# Searching crystals that contain potassium for a target formation energy

The aim was to identify which of 9 crystals that contain potassium had a formation energy of -0.50 eV/atom within 0.06 eV/atom. Candidates were calculated one after the other with r2SCAN in VASP.

Prior calculations supplied the mean nearest-neighbour distance for the candidates, which is tabulated as follows.

| candidate | structure | mean nearest-neighbour distance (Å) |
|---|---|---|
| K2TaSbO6 | P4/mmm | 2.1502 |
| KLaSn2O6 | I-42m | 2.1672 |
| KBe2BH2O3 | R32 | 1.5515 |
| KGaS2 | I-42d | 2.4994 |
| RbK2Bi | Heusler | 3.7625 |
| K2LiVS4 | Fddd | 2.4666 |
| KLaRu2O6 | I-42m | 2.1010 |
| CsKICl | R3m | 3.3954 |
| CsK3Ti2Ag4Te8 | Amm2 | 2.9260 |

Previous results on crystals that contain potassium showed the mean nearest-neighbour distance and the formation energy mostly rising together, those with a larger mean nearest-neighbour distance having a higher formation energy. This guided the search. First, -2.38 eV/atom was obtained for KLaSn2O6. This result was too low, so a crystal with a larger mean nearest-neighbour distance was taken next: RbK2Bi, with 3.7625 Å, gave -0.51 eV/atom. This crystal was accordingly the one sought, and no further candidates were examined after two runs.